Finding the pressure at which AlB3PN3 (Imm2) reaches a target density

The exercise asked at which pressure the density of AlB3PN3 (Imm2) reached 2.570 g/cm³, within 0.010 g/cm³. Calculations with rev-vdW-DF2 in VASP 6.6.1 were used to answer it. Runs could be carried out only at 0, 1.5, 3, 4.5 and 6 GPa, so the search was restricted to these settings.

A first run was made at 0 GPa. It gave 2.417 g/cm³. The result so far was too low. Since pressure raises the density, the next run used 3 GPa, which gave 2.567 g/cm³. This fell within the tolerance, so the search was complete after two runs.